The ionisation energy is to be calculated with PBEsol in VASP 6.6.1, one crystal at a time, until one of 11 films with (11-20) faces is found with a value of 5.5 eV, within 0.1 eV. The following values of band gap come from earlier calculations on the candidates.

| candidate | crystal structure | film | band gap (eV) |
|---|---|---|---|
| GaAs(11-20) | wurtzite | 12.0 Å | 1.076 |
| MgZn2CdS4(11-20) | R3m | 3.9 Å | 2.779 |
| AlP(11-20) | wurtzite | 15.4 Å | 1.764 |
| In4BiSbP2(11-20) | – | 9 Å, Bi at the surface | 0.866 |
| Al2Ga4SbAsP4(11-20) | – | 8 Å, As at the surface | 0.924 |
| ScInN2(11-20) | R-3m | 8.1 Å | 0.000 |
| Al2GaSbAs2(11-20) | P3m1 | 8.3 Å | 0.809 |
| MgHgO2(11-20) | P3m1 | 6.7 Å | 1.568 |
| Cd2HgSeS2(11-20) | P3m1 | 4.2 Å | 1.702 |
| MgZnCd2S4(11-20) | P3m1 | 10.0 Å | 2.076 |
| SrCd2SbP(11-20) | P3m1 | 6.8 Å | 0.445 |

In earlier results for films with (11-20) faces, those with a larger band gap mostly also had a higher ionisation energy. This trend is used to decide which candidate to try next.

Candidate 1 is ScInN2(11-20), giving 4.0 eV.

Since the value is too low, the next crystal should have a larger band gap. The choice is MgHgO2(11-20), at 1.568 eV, and it yields 6.3 eV.

From the last two points, a straight line suggests a band gap of about 1.023 eV. Among those left, GaAs(11-20) is closest at 1.076 eV. Its result is 5.0 eV.

The search ends here without a match. From the results so far and the rule that guided the search, the wanted crystal should have a band gap between 1.076 eV and 1.568 eV, but none of the untried candidates falls in that range. The closest result was that of GaAs(11-20), with 5.0 eV.